Among 13 crystals of four elements, I'm looking for one whose minimum direct gap comes to 2.88 eV, within 0.10 eV. Method: PBEsol in Quantum ESPRESSO, one candidate per run. We already have the mean nearest-neighbour distance for all candidates from earlier calculations:

| candidate | structure | mean nearest-neighbour distance (Å) |
|---|---|---|
| Ca2ZrTiO6 | R3m | 2.026 |
| SrTi2GeO6 | P4/mmm | 2.084 |
| MgZn3Cd3Se7 | R3m | 2.498 |
| HfSi2SnO8 | I-4m2 | 1.713 |
| GaCu2BTe4 | I-4 | 2.400 |
| ZnCd4Te3Se2 | R3m | 2.648 |
| Al3B2AsP4 | R3m | 2.161 |
| NaZnHF2 | Pmmm | 2.020 |
| CsTiTlF6 | P3m1 | 2.107 |
| Zn2Cd4Te5Se | Pmm2 | 2.689 |
| Sc4GaInN6 | Cm | 2.192 |
| Al7Sb2As2P3 | R3m | 2.442 |
| TaSn2BiO6 | R-3 | 2.104 |

Past results on crystals of four elements point one way. A larger mean nearest-neighbour distance usually comes with a smaller minimum direct gap, and that helps decide what to try.

Starting with SrTi2GeO6, the calculated minimum direct gap is 2.18 eV.

The result is below the target, so the next candidate should have a smaller mean nearest-neighbour distance. NaZnHF2 has 2.020 Å and comes out at 4.10 eV.

A straight line through the last two results puts the target at a mean nearest-neighbour distance of about 2.061 Å. Among the remaining candidates, Ca2ZrTiO6 comes nearest, at 2.026 Å. It gives 2.87 eV.

This crystal fits the target of 2.88 eV. The search ends here.